**Setting the distance to the site's neighbours of Ta2O5 (Pmmn) by adjusting the share of Ta replaced by Sb**

The distance to the site's neighbours of Ta2O5 (Pmmn) depends on the share of Ta replaced by Sb, and the task is to find the setting at which it equals 1.9726 Å within 0.0005 Å. All calculations use HSE06 in the unnamed plane-wave code. It should be kept in mind that the runs are restricted to the settings 0, 6.25, 12.5 and 25 %.

At 0 %, the first run gives a value of 1.9897 Å. With the first run at an extreme setting and its value too high, all remaining choices lay on one side. Of these, 6.25 % was taken next. Its result was 1.9753 Å. The change was in the right direction, though too small, and the setting is therefore taken further, to 12.5 %. The result is 1.9739 Å. The direction of the last step was right, but its size was not sufficient. At 25 %, further along, the calculation gives 1.9726 Å. This meets the target: at 25 % the result is 1.9726 Å, close enough to 1.9726 Å. The search took four runs.